The task is to find the biaxial strain in the (001) plane at which the effective electron mass of Ge2Se3S (C2) reaches 0.82 mₑ, within 0.01 mₑ. We answer it with r2SCAN calculations in VASP. Calculations are available only at -2.4, -1.2, 0, +1.2 and +2.4 %, so the answer has to be chosen from among these settings.

A first calculation at -2.4 % yields 0.73 mₑ. We started at one end of the available settings, and the value there is too low. Only the settings on the opposite side can help, so the next run uses -1.2 % and yields 0.76 mₑ. A straight line through the last two runs reaches the target at about +1.2 %. The nearest available setting is +1.2 %, which gives 0.89 mₑ. A linear estimate based on the last two runs gives about -0.1 %. The nearest possible setting, 0 %, yields 0.82 mₑ. Since this lies within the tolerance of the target value, we stop here, having made four runs in total.